The question is at which pressure the lattice parameter a of HfRuPb2O6 (P4/mmm) reaches 4.040 Å, within 0.003 Å. I answer it with MACE-MPA-0 calculations in MACE 0.3.16. I can run the calculations only at the following settings: 0, 3, 6 and 9 GPa.

My first calculation is at 0 GPa, with a result of 4.089 Å. The result so far is too high. Since pressure usually shortens the lattice parameters, I move to 6 GPa, which gives 4.042 Å. The result lies within the tolerance. I end the search after two runs.